From a set of 13 crystals of space group P3m1, a crystal with a Young's modulus of 27.86 GPa (tolerance 5.00 GPa) is sought. The calculations are carried out with PET-OMAD-S in UPET, for one candidate at a time.

Earlier calculations provide the volume per atom for every candidate, as given in the following table.

```
candidate	volume per atom (Å³)
ZnHgS2	22.1
InB2Sb3	22.2
CaGaGeH	16.9
In3SbP2	28.2
Al2InBiAs2	27.0
BeCdSeS	20.6
NbSi4C5	11.1
YAlO3	11.9
Al2InSbAs2	26.4
MgHgTe2	34.0
HgZnTe2	31.2
ZrHfWC3	11.6
CaAl2SiPb	23.6
```

Previous results for crystals of space group P3m1 suggest that the Young's modulus is mostly lower when the volume per atom is larger, and the candidates are chosen accordingly.

Calculated first, Al2InBiAs2 gives a Young's modulus of 52.12 GPa.

With the value too high, HgZnTe2 is chosen next for its larger volume per atom of 31.2 Å³. The calculation returns 42.10 GPa.

That is too high, so the next candidate has a larger volume per atom: MgHgTe2, at 34.0 Å³. It gives 29.32 GPa.

The deviation from the target is within the tolerance, which identifies this crystal as the one sought.